The question here is at which strain along [0001] under uniaxial stress the transverse strain of Ge3Sn (P6_3mc) reaches 0.27 %, within 0.05 %. We answer it with PBE calculations in GPAW. Keep in mind that runs are possible only at -3, -1.5, +1.5 and +3 %, and at no other setting.

A first run at -3 % gives 0.54 %.

Here the physics tells us where to go: a crystal that is stretched in one direction usually shrinks across it. Our value is too high, so we step to +1.5 % and get -0.23 %.

A straight line through the two most recent points crosses the target at about -1.4 %. Running at the nearest setting, -1.5 %, gives 0.26 %.

The answer is -1.5 %, with 0.26 %. That makes three runs altogether.